The heat capacity at 300 K of 11 crystals that contain gallium is calculated one by one with PET-OMAD-S in UPET 0.3.1 until one comes to 21.34 J/(K·mol of atoms) within 0.10 J/(K·mol of atoms). Each candidate with its known mean atomic mass:

| candidate | mean atomic mass (u) |
|---|---|
| Ga2SbP (I-42d) | 73 |
| GaB2SbAs2 (I-4m2) | 60 |
| AlGa2InP4 (I-42m) | 51 |
| GaAlP2 (P3m1) | 40 |
| AlGa3P4 (P3m1) | 45 |
| GaAlP2 (P-4m2) | 40 |
| GaAlN2 (R3m) | 31 |
| GaInAs2 (P-4m2) | 84 |
| GaIn2Sb3 (P3m1) | 111 |
| Ga2InP3 (Imm2) | 58 |
| AlGaNi2 (Heusler) | 54 |

Within crystals that contain gallium, earlier data link a higher mean atomic mass with a higher heat capacity at 300 K in most cases. This guides the choice, and the rule is not applied beyond crystals that contain gallium. AlGaNi2 comes first and gives 23.86 J/(K·mol of atoms). Above target, so a lower mean atomic mass is needed. GaAlN2, at 31 u, gives 16.70 J/(K·mol of atoms). By linear estimate from the last two results, the target lies near a mean atomic mass of 46 u. The closest remaining candidate, AlGa3P4 at 45 u, gives 21.73 J/(K·mol of atoms). The next candidate, GaAlP2 (P3m1), has a lower mean atomic mass of 40 u and gives 21.40 J/(K·mol of atoms). This crystal is the one sought, and the search ends after four runs.